At which share of P replaced by Sb does the lattice parameter c of GaInP2 (R3m) come to 21.7597 Å, within 0.1000 Å? PBE calculations in CP2K 2026.2 were used to find out. The calculations could be set up at 0, 25, 50, 75 and 100 % and at no other settings.

A first calculation at 100 % returned 22.2936 Å.

Since the first run was already at the limit of the range and gave too high a value, the remaining settings all lay in one direction. 75 % was selected next. Result: 21.6936 Å.

That value lay within the tolerance, and the search was closed.

Interpolation between the runs placed the exact value of 21.7597 Å at about 77.8 %.